Goal: among 9 films that contain indium, find one whose surface energy is 0.261 J/m² within 0.040 J/m². Calculations use PET-OMat-S in UPET, one crystal at a time. Here is the mean nearest-neighbour distance of each candidate, taken from earlier calculations.

| candidate | crystal structure | film | mean nearest-neighbour distance (Å) |
|---|---|---|---|
| GaIn4Bi5(100) | I-4m2 | 9.6 Å | 2.918 |
| GaInSbAs(11-20) | P3m1 | 8.7 Å | 2.593 |
| AlInBiSb(11-20) | R3m | 4.6 Å | 2.741 |
| AlIn2N3(010) | Imm2 | 20.3 Å | 1.991 |
| CrInCuRu(110) | P4mm | 6.8 Å | 2.551 |
| AlIn2Sb2As(100) | Imm2 | 4.4 Å | 2.590 |
| InAlSb2(11-20) | P3m1 | 8.9 Å | 2.728 |
| GaInAsP(010) | Pm | 10.2 Å | 2.449 |
| GaIn3N4(010) | Cm | 3.4 Å | 1.965 |

Among films that contain indium, mean nearest-neighbour distance and surface energy mostly move in opposite directions: a larger mean nearest-neighbour distance tends to mean a lower surface energy. This guides our choice. For InAlSb2(11-20), the first candidate, the surface energy is 0.368 J/m². Too high. Next is AlInBiSb(11-20), whose mean nearest-neighbour distance is larger, at 2.741 Å. The result is 0.315 J/m². The value is above the target. We move to a larger mean nearest-neighbour distance and try GaIn4Bi5(100) (2.918 Å), which gives 0.252 J/m². That is the crystal we were after. The search ends.